Runs with PBE in GPAW 26.7.0 were made to find the biaxial strain in the (11-20) plane at which CrN (WC type) had a mean nearest-neighbour distance of 1.9976 Å, within 0.0030 Å. Only the settings -2.4, -1.2, 0, +1.2 and +2.4 % were available for the runs.

At +1.2 %, the first run gave 2.0290 Å.

At this point the result was too high. It is known that stretching a crystal usually moves its atoms apart. The search therefore moved to −1.2 %, which gave 1.9977 Å.

This was within the tolerance of the target, and the search ended after two runs.